Searching crystals of space group I4/mmm that contain oxygen for a target band gap

Which of 9 crystals of space group I4/mmm that contain oxygen has a band gap of 2.550 eV, within 0.200 eV? The band gap is calculated with BEEF-vdW in VASP 6.6.1 for one candidate at a time.

The volume per atom of the candidates, as obtained in earlier calculations, is summarised in the following table.

```
candidate  volume per atom (Å³)
Sb2SeO2                   17.70
Ca2SiO4                   10.99
InO                       19.25
Sr2SiO4                   12.47
Sr2SnO4                   15.55
GaO                       14.38
Al2O3                     12.18
AlO                       13.13
Ca2NbO4                   13.92
```

For crystals of space group I4/mmm that contain oxygen, earlier results indicate that the volume per atom and the band gap mostly move in opposite directions: a larger volume per atom tends to accompany a smaller value of band gap. The choice of candidates follows this.

The calculation for InO, taken first, yields 0.332 eV. Because the result is too low, Sr2SnO4 is calculated next. Its volume per atom of 15.55 Å³ is smaller, and it yields 2.567 eV. The crystal therefore meets the requirement, and no further candidate is examined.